**Share of Mo replaced by Nb required for a target volume per atom in Mo (bcc)**

We want to find the share of Mo replaced by Nb that brings the volume per atom of Mo (bcc) to 16.3 Å³, within 0.1 Å³. The volume per atom is calculated with PBE, using VASP 6.6.1. Runs are possible at 0, 25, 50, 75 and 100 % and at no other setting.

A first run at 0 % gives 15.8 Å³. The starting setting sat at the edge of what is available, and the value it produced is too low. That leaves only settings on one side. Running 25 % next gives 16.3 Å³. This is within the tolerance, so the search ends here after two runs.